### Screening crystals of space group P3m1 for a target elastic constant C12

This search covers 11 crystals of space group P3m1. The target elastic constant C12 is 38.56 GPa, within 2.00 GPa. Candidates are calculated one after the other with PET-MAD-S 1.6 in UPET.

For each candidate, earlier calculations provide the volume per atom. These values are listed below.

| candidate | volume per atom (Å³) |
|---|---|
| AlGaIn4Sb6 | 33.026 |
| AlBAsN | 13.065 |
| MgCd5Se3S3 | 26.575 |
| Al2InP3 | 22.185 |
| Al2InAsP2 | 23.005 |
| TiAl2Rh | 15.349 |
| Zr2Ta | 21.067 |
| Al3B3Sb5P | 22.022 |
| Cd6Te2SeS3 | 28.962 |
| In3SbP2 | 28.565 |
| GaBP2 | 15.730 |

The choice uses a trend seen before in crystals of space group P3m1. Crystals of this kind with a larger volume per atom mostly have a lower elastic constant C12.

Start with Al2InAsP2. The run gives 44.87 GPa. Too high. So the next candidate has a larger volume per atom. This is MgCd5Se3S3, at 26.575 Å³. Result: 45.83 GPa. The result for MgCd5Se3S3 moved away from the target. This goes against the rule of thumb. So the volume per atom is not all that counts. The search goes on. Since the result was above the target, I moved to a larger volume per atom and took In3SbP2 (28.565 Å³). This gave 37.79 GPa. This crystal is the one sought. The search ends.